Target: a Debye temperature of 260 K, within 6 K, among 12 crystals that contain mercury. Candidates are calculated sequentially with PET-OMat-S in UPET.

The mean atomic mass of each candidate is already known and is listed below.

```json
[
  {"candidate": "CdHg4S5 (P3m1)", "mean atomic mass (u)": 107.5},
  {"candidate": "Zn4HgS5 (R3m)", "mean atomic mass (u)": 62.2},
  {"candidate": "MgTaHg6 (P-6m2)", "mean atomic mass (u)": 176.1},
  {"candidate": "ZnCd2HgS4 (Pm)", "mean atomic mass (u)": 77.4},
  {"candidate": "MgZn2HgS4 (P3m1)", "mean atomic mass (u)": 60.5},
  {"candidate": "CaFe4HgO8 (R3m)", "mean atomic mass (u)": 42.3},
  {"candidate": "Zn2Hg3Se2S3 (Cm)", "mean atomic mass (u)": 98.7},
  {"candidate": "Al4HgAs4Se (R3m)", "mean atomic mass (u)": 68.7},
  {"candidate": "CuAgHgGeSe4 (Ama2)", "mean atomic mass (u)": 95.1},
  {"candidate": "HgCdTe2 (P-4m2)", "mean atomic mass (u)": 142.1},
  {"candidate": "CdHgSeS (I-4m2)", "mean atomic mass (u)": 106.0},
  {"candidate": "Be4HgTe5 (I-4)", "mean atomic mass (u)": 87.5}
]
```

Among crystals that contain mercury, a higher mean atomic mass has mostly gone with a lower Debye temperature in earlier results. The search uses this to decide which candidate to try.

The calculation for CuAgHgGeSe4, the first candidate, yields a Debye temperature of 163 K. Since the value is too low, MgZn2HgS4 is tried next because of its lower mean atomic mass of 60.5 u. Its result is 269 K. A linear estimate from the last two results suggests a mean atomic mass of roughly 63.4 u. The nearest remaining candidate is Zn4HgS5, at 62.2 u, which yields 294 K. Against the rule of thumb, Zn4HgS5 takes the value further from the target. Clearly the mean atomic mass is not all that matters, and the search goes on. Since the value is too high, Al4HgAs4Se is tried next because of its higher mean atomic mass of 68.7 u. Its result is 308 K. The rule of thumb fails for Al4HgAs4Se, whose result lies further from the target. The mean atomic mass alone does not decide the outcome, and the search carries on. As the value exceeds the target, a crystal with a higher mean atomic mass is chosen next. This is Be4HgTe5, at 87.5 u, and the result is 256 K. The search stops at Be4HgTe5, which gives 256 K and so meets the target of 260 K after five runs.